Question: which of 9 crystals that contain sulfur has a density of 5.98 g/cm³, within 0.07 g/cm³? The density is calculated with PBEsol in the unnamed plane-wave code, one candidate at a time.

Below, the mean atomic mass of each candidate, known in advance.

| candidate | mean atomic mass (u) |
|---|---|
| AgRhS2O8 (C2/m) | 33.6 |
| BaPdS2 (Cmcm) | 77.0 |
| ZrS (R-3m) | 61.6 |
| YFeS2 (I222) | 52.2 |
| CaS (rock salt) | 36.1 |
| ZnS (rock salt) | 48.7 |
| ZnS (P6_3/mmc) | 48.7 |
| SrCdSiS4 (Ama2) | 50.9 |
| MoS2 (3R-MoS2 type) | 53.4 |

For crystals that contain sulfur, earlier results suggest that the density is mostly higher where the mean atomic mass is higher, so the choice follows the mean atomic mass.

First candidate: AgRhS2O8, with a density of 4.48 g/cm³. The result is too low. Next comes YFeS2, whose mean atomic mass is higher (52.2 u). It gives 4.00 g/cm³. The result for YFeS2 moved away from the target, against the rule of thumb, so mean atomic mass is not all that counts. The search goes on. To go up, the next choice is ZrS, whose mean atomic mass of 61.6 u is higher. It gives 5.94 g/cm³. That matches the target of 5.98 g/cm³, so this is the crystal sought, found after three runs.